The task is to find the pressure at which KOs2S6 (Fd-3m) has a density of states near the Fermi level of 0.868 states/eV per atom, within 0.005 states/eV per atom. The calculations are carried out with PBEsol in SIESTA 5.4.2. The set of available settings is limited to 0, 2, 4 and 8 GPa.

The first run, at 4 GPa, gives 0.805 states/eV per atom.

The value is too low. A second run, at 0 GPa, is needed to see which direction helps, and it gives 0.870 states/eV per atom. This is within the tolerance, so the search stops here.